To identify which of 10 crystals that contain beryllium reaches an effective hole mass of 0.525 mₑ within 0.030 mₑ, the effective hole mass is calculated candidate by candidate with r2SCAN as implemented in VASP 6.6.1. The following table lists the candidates together with their band gap, taken from earlier calculations.

\begin{tabular}{lrr}
\hline
candidate & structure & band gap (eV) \\
\hline
Zn2BeS3 & Imm2 & 3.52 \\
Zn3BeTe4 & R3m & 2.14 \\
BaBe2P2 & I4/mmm & 0.48 \\
Y2BeP2S & P-6m2 & 1.34 \\
ZnBe2H6 & C222 & 5.68 \\
Mg3BeGe4P8 & C2 & 1.38 \\
BeSe & P4\_2/mnm & 3.34 \\
BeO & P4\_2/mnm & 8.05 \\
Be4SO3 & Imma & 4.82 \\
BeS & P4\_2/mnm & 3.76 \\
\hline
\end{tabular}

For crystals that contain beryllium, it is known from earlier results that the effective hole mass is mostly larger where the band gap is larger. This relation served as a guide in the search. A value of 0.263 mₑ is found for the first candidate, Zn3BeTe4. The result lies below the target. Accordingly, BeS, whose band gap of 3.76 eV is larger, is calculated next and gives 0.628 mₑ. A straight line through the last two results places the target at a band gap of about 3.30 eV. Of the remaining candidates, BeSe comes nearest (3.34 eV) and gives 0.508 mₑ. This crystal meets the target within the tolerance and is thus the one being looked for.